For InCuSeS (R3m), we search for the strain along [11-20] under uniaxial stress that gives a transverse strain of 0.17 %, within 0.03 %, using PBE as implemented in GPAW 26.7.0. We compute this quantity only at -1, -0.5, +0.5 and +1 %.

We start at +0.5 % and obtain -0.17 %.

Because a crystal that is stretched in one direction usually shrinks across it and the present value is too low, we choose -1 % as the next setting. It gives 0.31 %.

From a linear estimate, the target lies at about -0.56 %. The nearest setting we can use is -0.5 %, and it yields 0.16 %.

The result meets the tolerance, and no further runs are needed.